**Selecting from sheets that contain selenium by electron affinity**

Which of 15 sheets that contain selenium has an electron affinity of 3.88 eV, within 0.06 eV? The electron affinity is calculated with HSE06 in VASP 6.6.1, one candidate at a time. Before these calculations, the structures had been relaxed with PBE+D3(BJ).

The table below gives the band gap of every candidate, taken from earlier calculations.

\begin{tabular}{lrr}
\hline
candidate & form & band gap (eV) \\
\hline
PtSe2 & parallel, Se over Pt & 1.246 \\
HfSnSe2S2 & 2 layers & 0.177 \\
MoSe2 & turned 180°, Se over Se & 1.993 \\
HfSeS & single layer & 1.451 \\
GaSe & turned 180°, Se over Se & 2.567 \\
Sb2TeSeS & single layer & 1.063 \\
Bi2Sb2Te3Se3 & 2 layers & 0.630 \\
Al2SeS & single layer & 2.873 \\
MoTeSe & single layer & 1.853 \\
InSe & 4 layers & 1.983 \\
BiSb3Te4Se2 & single layer & 1.068 \\
Bi3SbTe3Se3 & single layer & 0.921 \\
NbSe2Br2 & single layer & 2.007 \\
Bi2Se3 & turned 180°, Se over Bi & 0.974 \\
ZrSe2 & 2 layers & 0.935 \\
\hline
\end{tabular}

In sheets that contain selenium, as earlier results show, the electron affinity mostly falls as the band gap rises: a larger band gap goes with a smaller electron affinity. This guides the search.

The search starts with HfSnSe2S2, which gives 6.21 eV. Too high. The search moves to a larger band gap and takes Al2SeS (2.873 eV). Its result is 3.77 eV. A straight line through the last two results puts the target at a band gap of about 2.751 eV. Of the remaining candidates, GaSe comes nearest, with 2.567 eV, and gives 3.54 eV. Contrary to the rule of thumb, GaSe takes the value away from the target. So the band gap does not settle everything. The search proceeds. Since the value is too low, NbSe2Br2 is chosen next for its smaller band gap, 2.007 eV. It gives 3.86 eV. This is the crystal the search was aiming for.